**Finding the thickness of a film with (110) faces at which CdTe (zinc blende) has the desired minimum direct gap**

The aim is to find the thickness of a film with (110) faces at which the minimum direct gap of CdTe (zinc blende) comes to 1.546 eV, within 0.030 eV. Calculations with PBEsol in GPAW are used for this. The structures used were those relaxed previously with LDA, a separate method. Runs may be made at 4.5, 6.8, 9.1 and 11.4 Å. No other settings are possible.

Starting at 11.4 Å, the result is 1.348 eV. The first value, obtained at the extreme setting, falls short of the target. Only one side is left open, and the next run, with 6.8 Å, gives 1.545 eV. This value meets the tolerance, and no further runs are needed.